Which biaxial strain in the (0001) plane gives WMoS4 (P-6m2) a volume per atom of 18.13 Å³ within 0.03 Å³? Runs with rev-vdW-DF2 in VASP answer this. Calculations can be run at -0.8, 0, +0.8 and +1.6 % and at no other settings.

The first run, at +1.6 %, gives 18.37 Å³. As stretching a crystal usually gives it more volume, a value that is too high points to +0.8 %. That run gives 18.14 Å³. The search is complete after two runs, as this result lies within tolerance.